For Hf (hcp), we search for the biaxial strain in the (10-10) plane that gives a volume per atom of 21.95 Å³, within 0.04 Å³, using PBEsol as implemented in VASP. We compute this quantity only at -1.5, -0.75, 0, +0.75 and +1.5 %.

Starting at +0.75 %, we obtain a value of 21.74 Å³. The value so far is too low. Since stretching a crystal usually gives it more volume, the next run uses +1.5 %, which gives 21.94 Å³. This run satisfies the tolerance and completes the search.